The search covers 12 crystals with the half-Heusler structure for a minimum optical phonon frequency of 201.9 cm⁻¹ ± 7.0 cm⁻¹. Each candidate is calculated separately with PET-OMat-S+D3(BJ) in UPET.

For each candidate, the volume per atom is available from earlier calculations. The values are as follows.

| candidate | volume per atom (Å³) |
|---|---|
| TiPdGe | 17.043 |
| LiZnN | 9.521 |
| LiTlC | 13.959 |
| TiCoBi | 17.612 |
| LiInC | 12.832 |
| LiMgP | 17.119 |
| ZrNiSn | 18.617 |
| YNiBi | 21.855 |
| TiCoAs | 14.164 |
| TiNiSn | 16.867 |
| ZrPtSi | 18.606 |
| ZrPtGe | 19.339 |

Earlier results for crystals with the half-Heusler structure show that those with a larger volume per atom mostly have a lower minimum optical phonon frequency. This guides the choice of the next candidate.

Candidate one, TiPdGe, yields 214.6 cm⁻¹.

To bring the value down, TiCoBi (volume per atom 17.612 Å³, so larger) is tried: 214.6 cm⁻¹.

ZrPtSi follows, chosen for its larger volume per atom of 18.606 Å³. Result: 217.4 cm⁻¹.

ZrPtSi shifted the value the wrong way. Volume per atom does not account for everything here. ZrPtGe follows, chosen for its larger volume per atom of 19.339 Å³. Result: 177.5 cm⁻¹.

The result is below target. Next is ZrNiSn, with a smaller volume per atom of 18.617 Å³, giving 202.7 cm⁻¹.

The result lies within the tolerance, so the search stops at this crystal.